## What biaxial strain in the (001) plane gives ZrO2 (P2_1/c) the strain normal to the plane we are after

You wanted to know what biaxial strain in the (001) plane brings the strain normal to the plane of ZrO2 (P2_1/c) to 1.02 %, give or take 0.20 %. I ran PBEsol calculations in Quantum ESPRESSO to find out. I should mention that I'm limited to -2, -1, +1 and +2 %, and runs at any other setting aren't possible.

I started at −2 %, which gave 2.16 %.
Because a crystal that is stretched in a plane usually gets thinner across it, a value that is too high tells you which side of the range to search. I therefore went to +1 % and got −0.93 %.
Drawing a straight line through the last two results gives about −0.9 % for the target. The closest setting I could use was −1 %, and there the result was 1.01 %.
That falls within the tolerance, so no further runs were needed.

All the runs are set out below in chronological order.

```
strain (%)  normal strain (%)
−2                       2.16
1                       −0.93
−1                       1.01
```